Locating a desired effective electron mass among crystals of four elements

To find a crystal with an effective electron mass of 0.17 mₑ (tolerance 0.02 mₑ) among 9 crystals of four elements, we calculated candidates individually with revPBE in VASP. Prior to these calculations, all structures were relaxed with PBE.

As a starting point, the following table gives the band gap of each candidate from earlier calculations.

| candidate | structure | band gap (eV) |
|---|---|---|
| Ba2ZrTiO6 | P4/mmm | 2.2 |
| Ba2TiSnO6 | P4/mmm | 2.2 |
| Zn3Be2Te3Se2 | R3m | 0.9 |
| LaTaSn2O6 | C2/m | 1.7 |
| Zn3Be2Te3S2 | Cm | 0.6 |
| SrSc2TiO6 | R32 | 2.3 |
| LaHf2CuO6 | P4/mmm | 0.9 |
| SrSc2ZrO6 | R32 | 3.2 |
| AlGaWO6 | P-42_1m | 1.3 |

The choice of the next candidate was based on earlier results for crystals of four elements, in which a larger band gap mostly accompanies a larger effective electron mass.

We began with AlGaWO6, whose effective electron mass comes out as 0.75 mₑ. Next, Zn3Be2Te3S2 was chosen for its smaller band gap of 0.6 eV, since the previous value was too high. It yields 0.18 mₑ. This crystal is therefore the one sought, and the search ended after two runs.